## Adjusting biaxial strain in the (0001) plane to reach a set density for ZnCdTe2 (P3m1)

Task: find the biaxial strain in the (0001) plane at which the density of ZnCdTe2 (P3m1) reaches 5.51 g/cm³, within 0.01 g/cm³. Calculations use PET-MAD-S 1.6 in UPET 0.3.1. The search is confined to -1, 0, +1 and +2 %, since runs are possible at these settings only.

Run 1 at 0 %: 5.66 g/cm³. Status: the value is too high. It is known that stretching a crystal usually lowers its density. Setting +2 % lies on the side this indicates, and its result is 5.51 g/cm³. The search ends at +2 %, where the value is 5.51 g/cm³. Two runs were needed.